### LiAl (Fd-3m): matching a target volume per atom by adjusting the biaxial strain in the (111) plane

The question here is at which biaxial strain in the (111) plane the volume per atom of LiAl (Fd-3m) reaches 15.88 Å³, within 0.06 Å³. We answer it with r2SCAN calculations in GPAW. Runs can be done at -2, -1, 0, +1 and +2 %, but not at any setting in between or beyond.

A first calculation at 0 % yields 16.05 Å³.

The current result is too high. Given that stretching a crystal usually gives it more volume, the setting -1 % is the sensible next step, and it yields 15.76 Å³.

None of the available settings works. The target of 15.88 Å³ falls between the results for the neighbours -1 % and 0 %, and both miss by more than the tolerance. Of the two, -1 % comes closest with 15.76 Å³. A straight line between the results suggests about -0.6 %.